**Finding the share of Hf replaced by Ti at which HfO2 (P4_2/nmc) has the lattice parameter a we want**

The goal is a lattice parameter a of 3.6004 Å for HfO2 (P4_2/nmc), within 0.0100 Å. We look for the share of Hf replaced by Ti that gives it. The runs use optB88-vdW in SIESTA. Nothing between the listed points is computed. The available settings are 0, 25, 50, 75 and 100 %.

Start with 50 %. The value comes out at 3.5161 Å.
Too low. With only one point, the direction is unclear. A second run at 100 % gives 3.3935 Å.
The last two runs define a straight line. That line reaches the target around 16 %. So we go to 25 %, which gives 3.5633 Å.
Use the last two points for a linear estimate. That gives about 9 %. The available setting nearest to it is 0 %, with 3.5949 Å.
That is close enough to the target. The search took four runs.